### Search among point defects in crystals that contain silicon for a chosen maximum gap near the Fermi level

This section describes a search among 14 point defects in crystals that contain silicon for a maximum gap near the Fermi level of 1.078 eV, within a tolerance of 0.100 eV. Each candidate was calculated in turn with GFN1-xTB as implemented in tblite.

For each candidate, the change in volume per atom is already known from earlier calculations, as listed below.

```
candidate  crystal structure                                                             defect  change in volume (%)
SiC2                    P3m1                                                           6.25% Ga                   8.0
Si7SnC8                F-43m                                                           3.12% As                   1.9
Si5GeN8                 R-3m                                         Ga-doped, cell of 28 atoms                   1.7
SiGe                wurtzite                                          P-doped, cell of 48 atoms                  -0.9
SiGe5C6                 P31m                                                             20% Al                   1.3
Si3SnC4                 P3m1                                         Ge-doped, cell of 32 atoms                   0.6
Si5Ge3                 P-43m                                         As-doped, cell of 64 atoms                  -0.3
Si2Ge                  P-3m1                                          C-doped, cell of 24 atoms                  -4.9
SiC7                   P-42m  Ge-doped, −1% biaxial strain in the (001) plane, cell of 32 atoms                   0.3
Si5SnN8                   Pm                                         Ge-doped, cell of 28 atoms                   1.4
Si5Ge2                  Imma                                                            12.5% C                  -4.1
Si5SnC6                   Cm                                          P-doped, cell of 24 atoms                   4.8
Si2GeN4                   Pm                                         In-doped, cell of 28 atoms                   3.2
SiC                     Imm2  Ga-doped, −3% biaxial strain in the (110) plane, cell of 32 atoms                   0.8
```

For point defects in crystals that contain silicon, earlier results indicate that the maximum gap near the Fermi level is mostly larger where the change in volume per atom is larger. The choice of candidates follows this trend.

1. Starting with As-doped Si5Ge3, we obtain a maximum gap near the Fermi level of 0.301 eV.
2. Too low a value calls for a larger change in volume per atom. The next candidate is Ga-doped Si5GeN8, at 1.7 %, and it gives 1.750 eV.
3. Fitting a straight line to the last two results gives a change in volume per atom of about 0.8 % for the target. The next candidate is Ga-doped SiC (0.8 %), the nearest one remaining, which gives 1.085 eV.

This crystal is the one we were looking for, and the search ends here.